**Biaxial strain in the (0001) plane required for a target strain normal to the plane in GeSn (P3m1)**

Calculations with GFN1-xTB in tblite determine the biaxial strain in the (0001) plane at which the strain normal to the plane of GeSn (P3m1) comes to 0.9 %, within 0.2 %. The available settings are limited to -2, -1, +1 and +2 %.

A first calculation at +1 % yields −0.8 %. So far the value was too low. The next setting, −1 %, lies on the side indicated by the fact that a crystal that is stretched in a plane usually gets thinner across it. Its result was 1.0 %. This lies within the tolerance of the target, so the search ends. The runs, interpolated, put exactly 0.9 % at about −0.89 %.